We are looking among 11 crystals that contain chlorine for one with a longitudinal speed of sound of 2.84 km/s, give or take 0.06 km/s. Candidates are calculated one by one with PET-MAD-S 1.6 in UPET.

Here is the mean nearest-neighbour distance of each candidate, taken from earlier calculations:

```
candidate                   mean nearest-neighbour distance (Å)
CsLi2Cl3 (Cmcm)                                           2.529
Ba4H3Cl4F (I-42m)                                         2.844
K4PCl (P-6m2)                                             3.186
CsKSnCl6 (F-43m)                                          2.713
NaAgCl2 (P4/mmm)                                          2.794
TlCl (CsCl type)                                          3.325
Na3ClF2 (C2/c)                                            2.323
CuCl (zinc blende)                                        2.316
Ca2BiCl (P3m1)                                            2.900
TlHgCl3 (cubic perovskite)                                2.843
Na8Tl2Br2ClF7 (Pm)                                        2.428
```

The choice is guided by earlier results for crystals that contain chlorine, where a larger mean nearest-neighbour distance usually came with a lower longitudinal speed of sound.

For the first candidate, Na8Tl2Br2ClF7, the longitudinal speed of sound is 3.29 km/s. Since the value is too high, we try CsKSnCl6, which has a larger mean nearest-neighbour distance of 2.713 Å. Result: 2.66 km/s. A straight line through the last two results puts the target at a mean nearest-neighbour distance of about 2.632 Å. Of the crystals left, CsLi2Cl3 comes nearest, at 2.529 Å, and it gives 2.88 km/s. This crystal fits the requirement, which wraps up the search after three runs.